For SnS2 (CdI2 type), the biaxial strain in the (0001) plane giving an in-plane stress of 2.3 GPa, within 0.2 GPa, was sought. The runs used PBE+D3(BJ) in Quantum ESPRESSO. Runs were available for -1.6, -0.8, +0.8 and +1.6 %, and only for these.

The first run, at −1.6 %, gave −2.5 GPa. The value so far was too low. Because more stretching needs more tensile stress, the next run used +0.8 %, which gave 1.1 GPa. From the last two runs, a linear estimate placed the target near +1.60 %. Since +1.6 % was the closest available setting, it was used, giving 2.2 GPa. Since this met the target within the tolerance, the search was complete after three runs.